## Selecting, from crystals of space group P-6m2 that contain carbon, a crystal of given minimum optical phonon frequency

Among 8 crystals of space group P-6m2 that contain carbon, one with a minimum optical phonon frequency of 58.6 cm⁻¹ within 4.0 cm⁻¹ is sought. Candidates are calculated one after the other with PBEsol using GPAW. Previous calculations have established the bulk modulus of each candidate. The table below presents these values.

```
candidate  bulk modulus (GPa)
TaW2C3                 372.67
TaMoC2                 337.42
KAgMo2C2               111.99
W2MoC3                 396.97
Ga3InC3                129.64
Ge3C                    89.37
Ti4AlCdC2              137.07
Ca2Y2As2C               61.96
```

As earlier results for crystals of space group P-6m2 that contain carbon show, those with a higher bulk modulus mostly have a higher minimum optical phonon frequency as well, and this relationship informs the order in which candidates are examined. The search begins with Ga3InC3, for which the calculation gives 71.4 cm⁻¹. This value is too high, so a crystal with a lower bulk modulus is considered next: KAgMo2C2, whose bulk modulus is 111.99 GPa. It gives 58.9 cm⁻¹. This crystal is therefore the one that was sought, and the search ends after two runs.